This section searches 11 crystals of four elements for one with a formation energy of -2.457 eV/atom, to within 0.100 eV/atom. Candidates are calculated one at a time with PBE in CP2K 2026.2. The volume per atom of each candidate, known from earlier calculations, is listed in the table below.

| candidate | structure | volume per atom (Å³) |
|---|---|---|
| Hf2TiPb3O9 | P4/mmm | 13.72 |
| Sc2AlGaO6 | Cm | 11.41 |
| SnSb2Te2S2 | I-4m2 | 29.45 |
| GaIn3As2P2 | R3m | 26.78 |
| Cu2Ru2SbAs | P4mm | 16.71 |
| AlInBiAs | Pmm2 | 31.46 |
| TaCu3Se2S2 | Cmm2 | 22.62 |
| Cs2LaTa2O8 | P4/mmm | 18.00 |
| Ta2Nb2WC5 | R-3m | 11.06 |
| HfTaGaCo3 | P-6m2 | 13.68 |
| HfTiPb2O6 | I4/m | 13.35 |

For crystals of four elements, it is known from earlier results that the volume per atom and the formation energy mostly rise together: those with a larger volume per atom tend to have a higher formation energy. This served as a guide in choosing. The first candidate is TaCu3Se2S2, and its formation energy comes out as -0.610 eV/atom. This is too high, so a crystal with a smaller volume per atom is tried next: Sc2AlGaO6, whose volume per atom is 11.41 Å³. It gives -2.845 eV/atom. A straight line through the last two results puts the target at a volume per atom of about 13.36 Å³. Of the remaining candidates, HfTiPb2O6 comes nearest, with 13.35 Å³, and it gives -2.452 eV/atom. The result agrees with the target of -2.457 eV/atom within the tolerance, and the search among the crystals ends here.